A target density among crystals of space group I-4 that contain sulfur

We want a crystal among 13 crystals of space group I-4 that contain sulfur whose density is 4.6 g/cm³ to within 0.1 g/cm³. Each candidate is calculated separately with PBEsol in GPAW 26.7.0. The following table gives the mean atomic mass, already known, for each candidate.

| candidate | mean atomic mass (u) |
|---|---|
| ZnAlCdAgS4 | 55 |
| AlGaAg2S4 | 55 |
| In4SeC2S | 74 |
| LaLuNb2S8 | 63 |
| Li2ZnSiS4 | 29 |
| GaAg2BS4 | 53 |
| Zr2HfSnS8 | 61 |
| GeSnS4 | 53 |
| Ag2HgGeS4 | 77 |
| Cu2ZnSnS4 | 55 |
| AlCdSbS4 | 56 |
| GaAsS4 | 45 |
| ZrSnS4 | 56 |

Among crystals of space group I-4 that contain sulfur, a higher mean atomic mass has mostly gone with a higher density in earlier results, and the search uses this.

The first calculation, for Li2ZnSiS4, gives a density of 2.5 g/cm³.

The result lies below the target. A crystal with a higher mean atomic mass comes next, AlGaAg2S4 (55 u), and gives 4.4 g/cm³.

The value is too low. Moving to a higher mean atomic mass, we take ZrSnS4, whose mean atomic mass is 56 u, and obtain 3.4 g/cm³.

The result for ZrSnS4 moved away from the target, against the rule of thumb, so the mean atomic mass is not all that counts. The search continues. Since the value falls short of the target, we pick In4SeC2S, with a higher mean atomic mass of 74 u. Its result is 5.9 g/cm³.

The last two results, joined by a straight line, point to a mean atomic mass of roughly 65 u. Among those left, LaLuNb2S8 is closest at 63 u, and its result is 4.6 g/cm³.

The result meets the target, so this crystal ends the search.